# Selecting among sulfur-doped crystals by substitution energy

Goal: a substitution energy of 0.873 eV, within 0.200 eV, among 14 sulfur-doped crystals. Candidates are run singly with SevenNet-l3i5 in SevenNet. Earlier calculations give the change in volume per atom for each candidate:

| candidate | crystal structure | defect | change in volume (%) |
|---|---|---|---|
| Al3AsN2 | Imm2 | S-doped, cell of 30 atoms | -0.451 |
| TiC | rock salt | S-doped, cell of 54 atoms | 1.392 |
| K2PtCl4 | P4/mmm | S-doped, cell of 28 atoms | -0.186 |
| WMoB4 | R3m | S-doped, cell of 24 atoms | 2.724 |
| SiGe | P2_1/m | S-doped, −1.2% biaxial strain in the (001) plane, cell of 32 atoms | 0.086 |
| Ge3N4 | Fd-3m | S-doped, cell of 28 atoms | 5.129 |
| YSe | rock salt | S-doped, cell of 32 atoms | -0.611 |
| YGaO3 | P6_3cm | S-doped, cell of 30 atoms | 4.173 |
| Al2AsP | R3m | S-doped, cell of 28 atoms | 0.233 |
| Al4In4SbAs7 | Pm | S-doped, cell of 32 atoms | -0.305 |
| Ca2NCl | P-3m1 | S-doped, cell of 36 atoms | 2.630 |
| NaF | rock salt | S-doped, cell of 32 atoms | 5.803 |
| HfGe5N8 | Pm | S-doped, cell of 28 atoms | 3.566 |
| HfNbCN | P3m1 | S-doped, cell of 36 atoms | 2.026 |

Earlier results for sulfur-doped crystals show that those with a larger change in volume per atom mostly have a higher substitution energy. This guides the choice of the next candidate.

First run: S-doped YGaO3, giving 3.337 eV. The result is above target. Next is S-doped TiC, with a smaller change in volume per atom of 1.392 %, giving -0.894 eV. Linear estimate: change in volume per atom near 2.553 %. The nearest remaining candidate, S-doped Ca2NCl at 2.630 %, gives -1.473 eV. S-doped Ca2NCl shifted the value the wrong way. Change in volume per atom does not account for everything here. S-doped HfGe5N8 follows, chosen for its larger change in volume per atom of 3.566 %. Result: 0.852 eV. The result lies within the tolerance, so the search stops at this crystal.